The task is to find, among 10 crystals of space group P3m1 that contain nitrogen, a crystal whose effective hole mass is 0.32 mₑ, within 0.02 mₑ. Each candidate is calculated in turn with PBE as implemented in FLEUR.

The minimum direct gap of each candidate is known from earlier calculations and is listed in the following table.

```
candidate  minimum direct gap (eV)
ScAl2InN4                    1.623
YAl2GaN4                     2.419
YAl2InN4                     1.425
ScAlGa2N4                    2.360
YScN2                        2.020
AlBPN                        1.297
ScAl2GaN4                    3.017
YAlN2                        2.345
B2PN                         0.932
YScAlN3                      1.531
```

In crystals of space group P3m1 that contain nitrogen, as earlier results show, those with a larger minimum direct gap mostly also have a larger effective hole mass. The search is directed accordingly. For ScAlGa2N4, the first candidate, the effective hole mass comes out as 0.57 mₑ. With the result above the target, we continue with YScN2, whose minimum direct gap is smaller at 2.020 eV. It gives 0.46 mₑ. The last two results define a straight line that reaches the target at a minimum direct gap of about 1.587 eV. The nearest candidate still available is ScAl2InN4, with 1.623 eV, and its result is 0.75 mₑ. The calculation for ScAl2InN4 does not follow the rule of thumb, since the result moves away from the target. Other factors besides the minimum direct gap matter, so we continue. Since the result is too high, the next candidate should have a smaller minimum direct gap. We choose B2PN, with 0.932 eV, and obtain 0.33 mₑ. This value agrees with the target of 0.32 mₑ within the tolerance, so this crystal is the one looked for.